For BaSrZrTiO6 (Pmmm), the pressure giving a minimum direct gap of 2.50 eV, with a tolerance of 0.01 eV, was searched for. The calculations were carried out at the PBE level using Quantum ESPRESSO. Runs are available at 0, 2, 4, 6 and 8 GPa only.

The first run, at 0 GPa, gave 2.38 eV. A value below the target was obtained in the first run, which used a setting at one end of the range. The search is therefore continued on the one remaining side, with 2 GPa. The result is 2.42 eV. Drawing a straight line through the last two points yields about 6.0 GPa for the target. The next run was therefore performed at 6 GPa, giving 2.48 eV. According to a straight line through the last two runs, the target lies at about 7.3 GPa. The closest setting available, 8 GPa, gave 2.50 eV. This lies within the tolerance, and the search is ended.